## Target volume per atom: candidates from crystals that contain germanium

The question is which of 14 crystals that contain germanium has a volume per atom of 29.70 Å³, to within 0.90 Å³. The volume per atom is calculated for one candidate at a time with optB88-vdW in VASP.

For guidance, the known mean atomic mass of each candidate:

| candidate | structure | mean atomic mass (u) |
|---|---|---|
| GeO2 | rutile | 35 |
| Ti2SiGe | Pmmm | 49 |
| Si3Ge | P2/m | 39 |
| GeBi2Te4 | R3m | 143 |
| MgGeN2 | Pna2_1 | 31 |
| SiGe3 | P-4m2 | 61 |
| Sc2GeTe4 | R3m | 96 |
| NbGe2 | P6_222 | 79 |
| SiGe | R3 | 50 |
| TiPdGe | half-Heusler | 76 |
| HfW2Si3Ge3 | I4mm | 94 |
| Cu2HgGeTe2S2 | Fmm2 | 90 |
| GeSb2Te4 | R-3m | 118 |
| SiGeO4 | Cmmm | 27 |

Among crystals that contain germanium, a higher mean atomic mass has mostly gone with a larger volume per atom in earlier results. The search uses this as a guide.

The first candidate is NbGe2, and its volume per atom comes out as 16.52 Å³. The value falls short, so we pick GeBi2Te4, with a higher mean atomic mass of 143 u. Result: 34.15 Å³. By a linear estimate the target sits at a mean atomic mass of about 127 u, so the next candidate is GeSb2Te4, with 118 u, the nearest of those left. Result: 31.97 Å³. As the result is above the target, the next candidate should have a lower mean atomic mass. Sc2GeTe4, at 96 u, comes out at 30.03 Å³. This crystal is the one sought, and the search ends.